For Cs3BrCl2 (P-6m2), which strain along [0001] under uniaxial stress gives a mean nearest-neighbour distance of 3.468 Å within 0.001 Å? Calculations with PBEsol in Quantum ESPRESSO answer this. Runs are possible at -0.8, 0, +0.8 and +1.6 % only.

Run 1 at +1.6 % gives 3.482 Å. The value so far is too high. Since stretching a crystal usually moves its atoms apart, the next setting is +0.8 %. It gives 3.477 Å. A straight line through the last two runs reaches the target at about -0.64 %. The nearest available setting is -0.8 %. It gives 3.468 Å. The result is close enough to 3.468 Å. The search ends here, after three runs.